Searching among crystals that contain tin for a chosen minimum direct gap

To find a crystal among 10 crystals that contain tin whose minimum direct gap is 4.84 eV, within 0.10 eV, we run r2SCAN calculations in VASP for one candidate at a time. We begin from the volume per atom of each candidate, known from earlier calculations and shown in the table below.

```
candidate    structure  volume per atom (Å³)
Sc2SnTe4         I-4m2                31.267
GaSnCl5           Immm                27.979
BaSrHfSnO6       F-43m                13.958
Be2GeSnAs4         I-4                21.052
Ge3SnTe2Se2       C2/m                25.866
K2GeSnI6            Pm                43.816
Ag2SnBr6         Fm-3m                29.918
HfSnO4          P2_1/c                12.299
SiGeSnO6            P2                17.242
Sn2SeS          P4/nmm                27.746
```

The choice is guided by a trend seen in earlier results for crystals that contain tin: a larger volume per atom mostly comes with a smaller minimum direct gap. The search opens with Ge3SnTe2Se2, whose minimum direct gap is 0.23 eV. This is too low, so we turn to a crystal with a smaller volume per atom: BaSrHfSnO6, with 13.958 Å³. It gives 4.86 eV. It matches the target of 4.84 eV, and the search stops with this crystal.